At what biaxial strain in the (100) plane is the volume per atom of Li2CoRhO4 (C2/m) equal to 8.81 Å³, within 0.01 Å³? We settle this with PBE calculations in Quantum ESPRESSO 7.5. In this set of calculations, runs are possible at -1.5, -1, -0.5 and 0 % and nowhere in between.

The first run, at 0 %, gives 8.93 Å³.

We are too high at the moment. Recall that stretching a crystal usually gives it more volume. Following that, we try -0.5 % next, which gives 8.87 Å³.

The last two runs, joined by a straight line, point to roughly -1.00 %. We take -1 %, the nearest option, which gives 8.81 Å³.

That is within the tolerance, so the search ends here after three runs.

Putting it all together, the runs appear below in the sequence they were carried out.

| strain (%) | volume per atom (Å³) |
|---|---|
| 0 | 8.93 |
| -0.5 | 8.87 |
| -1 | 8.81 |